### Finding the strain along [0001] under uniaxial stress that gives ZnS (wurtzite) a chosen maximum zone-centre phonon frequency without LO shift

I tried to determine the strain along [0001] under uniaxial stress at which ZnS (wurtzite) reaches a maximum zone-centre phonon frequency without LO shift of 335 cm⁻¹, allowing a deviation of 1 cm⁻¹. All runs were done with PBEsol in Quantum ESPRESSO. Runs were possible only at 0, +0.75, +1.5 and +2.25 %, so I had to choose from these values.

For a starting point I chose 0 %. This gave 339 cm⁻¹. The starting setting was already at the limit of the range, and the value was too high, so only one direction was left to search. The run with +1.5 % gave 331 cm⁻¹.

I drew a straight line through my last two results, which crosses the target near +0.75 %. The nearest setting available was +0.75 %, giving 335 cm⁻¹. That is close enough to the target of 335 cm⁻¹, and the search ended after three runs.